**The in-plane stress of FeMoB2 (Pmc2_1) as a function of biaxial strain in the (100) plane**

At what biaxial strain in the (100) plane would the in-plane stress of FeMoB2 (Pmc2_1) reach −9.24 GPa, within 0.80 GPa? Calculations with SevenNet-l3i5 in SevenNet were used to find out. Only a fixed set of settings was available for the simulations: -2, -1, +1 and +2 %.

At +1 %, the starting point, the result was 4.19 GPa. With the current value too high, the search drew on a basic fact: more stretching needs more tensile stress. Following it, the next run was made at −2 % and gave −8.69 GPa. At −2 %, with −8.69 GPa, the target of −9.24 GPa was met. The search took two runs.